The task is to find the biaxial strain in the (001) plane at which the mean nearest-neighbour distance of Ta3Nb4Ru7 (P4mm) reaches 2.7238 Å, within 0.0004 Å, using PET-OMat-S calculations in UPET. The available settings were limited to 0, +0.75, +1.5 and +2.25 %.

The search begins at +1.5 %, with a result of 2.7202 Å.

The value so far is too low. Since stretching a crystal usually moves its atoms apart, the next setting is +2.25 %, which gives 2.7238 Å.

That result lies close enough to 2.7238 Å, so no further run is needed.